Searching among crystals of three elements for a crystal with a chosen mean nearest-neighbour distance

Target for this search: a mean nearest-neighbour distance of 2.0014 Å, within 0.0300 Å, among 12 crystals of three elements. Candidates are calculated in turn with r2SCAN in VASP 6.6.1.

Known values of mean atomic mass for the candidates are collected below.

| candidate | mean atomic mass (u) |
|---|---|
| CrTeO6 (P4/mmm) | 34.4 |
| Zn2AuGe (F-43m) | 100.1 |
| Al3SbP2 (Imm2) | 44.1 |
| Si3Ge5Pb2 (C2) | 86.2 |
| WMoSi4 (P4/mmm) | 65.4 |
| Y3Al4N7 (C2/m) | 33.8 |
| Ge3SnO8 (P2/m) | 38.7 |
| ZrCrO3 (Pnma) | 38.2 |
| V2MnO4 (spinel) | 31.5 |
| WSnO5 (I4mm) | 54.6 |
| MgZn3Ag2 (Cmcm) | 72.7 |
| Al3InS6 (Cm) | 38.8 |

Guiding the choice is a rule from earlier results for crystals of three elements: a higher mean atomic mass mostly comes with a larger mean nearest-neighbour distance.

For the first candidate, Y3Al4N7, the mean nearest-neighbour distance comes out at 2.0581 Å. Too high. Next is V2MnO4, whose mean atomic mass of 31.5 u is lower, with a result of 2.0129 Å. Being within the tolerance, this crystal concludes the search.